Which of 16 crystals that contain nickel has a shear modulus of 21 GPa, within 2 GPa? The shear modulus is calculated with PET-OMat-S in UPET, one candidate at a time.

Known values of the volume per atom, from earlier calculations:

```
candidate    structure  volume per atom (Å³)
TiNiSi           P-62m                  13.2
MnFe2CoNi8        Pmm2                  11.1
FeNi2Pt          P-3m1                  12.5
Al2NiCu            R3m                  13.4
Co2Ni3Cu2          R3m                  11.0
Al2NiRh         P4/mmm                  12.8
Ni3Bi3S8          R-3m                  21.1
NiReP            P-62m                  12.1
MnInNiCu        P4/nmm                  14.3
Co3Ni4Cu          P4mm                  10.9
Mn2FeNi4Pt        Pmm2                  12.0
Hf2NiRuSi2        R-3m                  17.4
Zr12MnNiTe4      P-62m                  21.4
CoNi3PdPt3        Pmm2                  13.4
CoNi2PtB2         Fmm2                   9.7
Al2NiAg          P-6m2                  14.6
```

For crystals that contain nickel, earlier results link a larger volume per atom to a lower shear modulus in most cases, which helps pick the next candidate. The search starts with CoNi2PtB2, which gives 59 GPa. Since the value is too high, Al2NiAg is tried next for its larger volume per atom of 14.6 Å³. It gives 40 GPa. Too high. Next comes Hf2NiRuSi2, with a larger volume per atom of 17.4 Å³. Result: 44 GPa. Hf2NiRuSi2 goes against the rule of thumb: its result lies further from the target. The volume per atom alone does not decide. The search goes on. Since the value is too high, Ni3Bi3S8 is tried next for its larger volume per atom of 21.1 Å³. It gives 22 GPa. That matches 21 GPa within the tolerance. The search stops after four runs.